## Selection of crystals with the fcc structure by elastic constant C11

Among 11 crystals with the fcc structure, one with an elastic constant C11 of 113 GPa, within 20 GPa, was sought. Each candidate was calculated in turn with SCAN in VASP.

The table below lists the mean nearest-neighbour distance of the candidates, taken from earlier calculations.

```
candidate  mean nearest-neighbour distance (Å)
Ni                                        2.44
Al                                        2.83
Zr                                        3.20
Fe                                        2.41
Rh                                        2.67
Ru                                        2.65
Ag                                        2.88
Ir                                        2.68
Pt                                        2.76
Pd                                        2.75
Au                                        2.89
```

In earlier results for crystals with the fcc structure, those with a larger mean nearest-neighbour distance mostly had a lower elastic constant C11, and this trend guided the search.

The first candidate was Ir, with an elastic constant C11 of 715 GPa. Being too high, this pointed to a crystal with a larger mean nearest-neighbour distance. The choice was Zr, with 3.20 Å, and it gave 114 GPa. The search ended here, since this crystal was the one being looked for.